Which of the crystals that contain gallium has the wanted mean nearest-neighbour distance

Which of 9 crystals that contain gallium has a mean nearest-neighbour distance of 2.678 Å, within 0.020 Å? The mean nearest-neighbour distance is calculated for one candidate at a time with MACE-MPA-0 in MACE.

For all candidates, the mean atomic mass is known in advance. It is listed here.

```
candidate       structure  mean atomic mass (u)
Ga8P7N              Fm-3m                  49.3
GaAuTe2              P3m1                 130.5
Al2GaIn2As2P3          Pm                  59.6
GaBiO4             P3_121                  57.1
Sc3Al3Ga5BN12        P31m                  31.0
Al4Ga4Si3GeO20         P1                  27.0
Al2Ga2AsP3             Cm                  45.2
Al3Ga4InAs8           R3m                  67.1
GaInN2             Pmn2_1                  53.1
```

Earlier results for crystals that contain gallium show that a higher mean atomic mass mostly goes with a larger mean nearest-neighbour distance. This guides the choice of candidates.

The search starts with Sc3Al3Ga5BN12. The result is 1.884 Å.

Below the target. The search turns to GaAuTe2, whose mean atomic mass is 130.5 u, a higher value. Its result is 2.690 Å.

The crystal meets the target. No further candidates are needed.